**A worked search: density of states near the Fermi level across films that contain silicon**

We have 10 films that contain silicon and want one whose density of states near the Fermi level is 0.65 states/eV per atom, give or take 0.01 states/eV per atom. The density of states near the Fermi level is calculated with the unnamed plane-wave code at the r2SCAN level, one crystal at a time. Earlier calculations provide the following values of the mean nearest-neighbour distance for the candidates.

```json
[
  {"candidate": "Rh2SiGe(010)", "crystal structure": "Pmc2_1", "film": "19.3 Å", "mean nearest-neighbour distance (Å)": 2.3830},
  {"candidate": "ZrHfSi2(001)", "crystal structure": "–", "film": "12 Å, Zr at the surface", "mean nearest-neighbour distance (Å)": 2.5452},
  {"candidate": "Mn5Al3Co10Si2(110)", "crystal structure": "–", "film": "10 Å, Si at the surface", "mean nearest-neighbour distance (Å)": 2.3829},
  {"candidate": "CoNiSi2(100)", "crystal structure": "P2_1", "film": "8.8 Å", "mean nearest-neighbour distance (Å)": 2.2480},
  {"candidate": "CoNiSi4(11-20)", "crystal structure": "–", "film": "9 Å, Co at the surface", "mean nearest-neighbour distance (Å)": 2.2892},
  {"candidate": "Ti3MoSi2C6(100)", "crystal structure": "C2", "film": "4.8 Å", "mean nearest-neighbour distance (Å)": 1.8643},
  {"candidate": "CoAuSi2(100)", "crystal structure": "Pmn2_1", "film": "5.2 Å", "mean nearest-neighbour distance (Å)": 2.2586},
  {"candidate": "ThPt2Si2(100)", "crystal structure": "P4/nmm", "film": "8.5 Å", "mean nearest-neighbour distance (Å)": 2.5449},
  {"candidate": "Hf2TaSi2(100)", "crystal structure": "P4/mbm", "film": "6.8 Å", "mean nearest-neighbour distance (Å)": 2.5851},
  {"candidate": "W2MoSi6(100)", "crystal structure": "C2/m", "film": "7.8 Å", "mean nearest-neighbour distance (Å)": 2.5208}
]
```

For films that contain silicon, earlier results suggest that the density of states near the Fermi level is mostly higher where the mean nearest-neighbour distance is larger. This is our guide in choosing the next candidate.

1. We begin with CoAuSi2(100), which gives a density of states near the Fermi level of 0.44 states/eV per atom.
2. The result is below the target, so the next candidate should have a larger mean nearest-neighbour distance. We choose ZrHfSi2(001), with 2.5452 Å, and get 0.54 states/eV per atom.
3. Since the value is too low, we look for a larger mean nearest-neighbour distance. Hf2TaSi2(100) has 2.5851 Å, and its result is 0.77 states/eV per atom.

Here the search finishes, and it has not turned up the crystal we wanted. Based on our results and on the rule used to choose candidates, a mean nearest-neighbour distance between 2.5452 Å and 2.5851 Å would be expected, but none of the candidates still untried has one. Of everything we computed, ZrHfSi2(001)'s value of 0.54 states/eV per atom was the closest.